## Target minimum direct gap in crystals of space group I4_1/amd

The minimum direct gap of 17 crystals of space group I4_1/amd is calculated one by one with LDA (GPAW 26.7.0) until one reaches 1.9 eV within 0.2 eV. Structures relaxed beforehand with PBEsol.

Known mean atomic mass for all candidates:

| candidate | mean atomic mass (u) |
|---|---|
| LiInO2 | 38.44 |
| VInO4 | 38.29 |
| SiO2 | 20.03 |
| NaBiS2 | 74.02 |
| BaCu2O2 | 59.28 |
| ScAgO2 | 46.21 |
| LiScO2 | 20.97 |
| LuVO4 | 48.32 |
| ScPO4 | 23.32 |
| LiYO2 | 31.96 |
| KScO2 | 29.01 |
| BiVO4 | 53.99 |
| MgCrO4 | 23.38 |
| LiAlO2 | 16.48 |
| CsReO4 | 63.85 |
| LiGaO2 | 27.17 |
| MgMoO4 | 30.71 |

For crystals of space group I4_1/amd, earlier results give a trend: where the mean atomic mass is higher, the minimum direct gap is mostly smaller. The choice of candidates follows this. The first candidate, VInO4, gives 2.5 eV. Too high, so the search moves to a higher mean atomic mass. ScAgO2, with 46.21 u, gives 2.0 eV. This is the crystal sought. Search closed.